Question: which of 13 crystals that contain calcium has a volume per atom of 32.63 Å³, within 0.90 Å³? The volume per atom is calculated for one candidate at a time with r2SCAN in VASP 6.6.1. Already available for all candidates is the mean atomic mass, shown below.

| candidate | mean atomic mass (u) |
|---|---|
| SrCaZr2O6 (Imm2) | 41 |
| Ca2ZnMoO6 (I4/m) | 34 |
| CaZn2Cu3 (Cmmm) | 60 |
| CaMnO3 (P6_3/mmc) | 29 |
| Ca2OsH6 (Fm-3m) | 31 |
| SrCaZn4P4 (C2/m) | 51 |
| CaTe (NiAs type) | 84 |
| Ca2ZrTaO6 (P4/mmm) | 45 |
| SrCaTi2O6 (P4mm) | 32 |
| Ca3H2I4 (I4/mmm) | 70 |
| CaMoN2 (P6_3/mmc) | 41 |
| Ca3SiS (Imma) | 36 |
| BaCaHf2O6 (I-42m) | 63 |

As earlier results for crystals that contain calcium show, a higher mean atomic mass usually means a larger volume per atom. Candidates are chosen with this in mind. SrCaTi2O6 was calculated first and gives 11.76 Å³. Next, BaCaHf2O6, picked for its higher mean atomic mass of 63 u because the last value was too low. It returns 13.62 Å³. Since the result falls short, CaTe is chosen for its higher mean atomic mass of 84 u. Result: 32.94 Å³. CaTe meets the target with 32.94 Å³, after three runs.